Using CP2K 2026.2 at the LDA level, we search for the pressure at which the lattice parameter c of Si3GeC4 (Pmm2) equals 11.9568 Å within 0.0070 Å. Runs could be performed exclusively at 0, 1, 2 and 4 GPa, and no intermediate settings were considered.

A first calculation is made at 0 GPa, giving 11.9990 Å.

The value obtained so far is too high. Since pressure usually shortens the lattice parameters, the next run used 1 GPa, which gave 11.9582 Å. This value lies within the tolerance, and the search therefore ends after two runs.